The aim is to find which of 8 crystals of space group P3m1 has a Fermi velocity of 2.941 ×10⁵ m/s, within 0.080 ×10⁵ m/s. The Fermi velocity is calculated with WC in GPAW, one candidate at a time. Before these calculations, the structures had been relaxed with PBE. The mean atomic mass of each candidate is already known and is listed in the table below.

```
candidate  mean atomic mass (u)
Nb2CO                      53.5
Nb2CN                      53.0
GaInSbP                    84.3
GeSnPb2                   151.4
Ta2GeSn                   138.3
PtTeSe                    133.9
Hf2GeSn                   137.1
Nb2PC                      57.2
```

In earlier results for crystals of space group P3m1, those with a higher mean atomic mass mostly had a higher Fermi velocity. The search relies on this trend when choosing candidates. The first candidate is GeSnPb2, whose Fermi velocity comes out as 7.335 ×10⁵ m/s. Because the last result is too high, the search moves to a crystal with a lower mean atomic mass, namely Nb2CO (53.5 u). The result is 2.765 ×10⁵ m/s. A straight line through the last two results places the target at a mean atomic mass of about 57.3 u. Of the remaining candidates, Nb2PC comes nearest, with 57.2 u, and it gives 3.662 ×10⁵ m/s. The interval from 53.5 u to 57.2 u is where, according to the results and the guiding rule, the mean atomic mass of the wanted crystal should lie. None of the candidates not yet computed falls inside it, and the search therefore ended without a result. Its closest approach was Nb2CO, at 2.765 ×10⁵ m/s.